### A worked search: minimum direct gap across films with (10-10) faces that contain oxygen

Among 9 films with (10-10) faces that contain oxygen, we look for a minimum direct gap of 0.968 eV. Anything within 0.100 eV will do. The minimum direct gap comes from PBEsol calculations in GPAW, done for one candidate after another.

From earlier calculations, we have the following values of mean nearest-neighbour distance.

| candidate | crystal structure | film | mean nearest-neighbour distance (Å) |
|---|---|---|---|
| BaSr2O3(10-10) | P-3m1 | 9.6 Å | 2.3891 |
| Zn2TeO(10-10) | – | 7 Å, O at the surface | 2.1355 |
| HfSiO4(10-10) | P6_3mc | 5.1 Å | 1.7019 |
| Mg2ZnO3(10-10) | P-3m1 | 5.2 Å | 1.9697 |
| Zn3Se2O(10-10) | – | 10 Å, O at the surface | 2.1884 |
| SiO2(10-10) | P3_121 | 10.0 Å | 1.6096 |
| ZnO(10-10) | wurtzite | 5.6 Å | 1.8735 |
| Zn3S2O(10-10) | – | 10 Å, O at the surface | 2.1096 |
| SnO2(10-10) | P3_121 | 7.6 Å | 1.9648 |

For films with (10-10) faces that contain oxygen, past results show a trend. When the mean nearest-neighbour distance is larger, the minimum direct gap is mostly smaller. We let this guide the search.

1. The first candidate is Zn3S2O(10-10). Its minimum direct gap comes out at 1.666 eV.
2. Above the target, so the next candidate should have a larger mean nearest-neighbour distance. Zn2TeO(10-10), at 2.1355 Å, gives 1.069 eV.
3. Since the value exceeds the target, the next candidate should have a larger mean nearest-neighbour distance. This is Zn3Se2O(10-10), at 2.1884 Å, which yields 0.965 eV.

This crystal is the one we were looking for.